## Reaching a chosen birefringence in AlAs (zinc blende) by adjusting the biaxial strain in the (111) plane

Using the unnamed code at the r2SCAN level, we search for the biaxial strain in the (111) plane that brings the birefringence of AlAs (zinc blende) to 0.032 within 0.004. Within this study, simulations are restricted to -2, -1, 0, +1 and +2 %.

At 0 %, the initial calculation yields 0.000. Below target after one run, the search continues at +1 %, with a result of -0.021. Going back the other way to -1 % gives 0.021. Moving further in the same direction, we run at -2 % and obtain 0.041. The search ends without a match. Results for -2 % and -1 %, which are adjacent settings, bracket the target of 0.032, but both fall outside the tolerance. Of the two, -2 % comes closest at 0.041. Linear interpolation places the target near -1.5 %.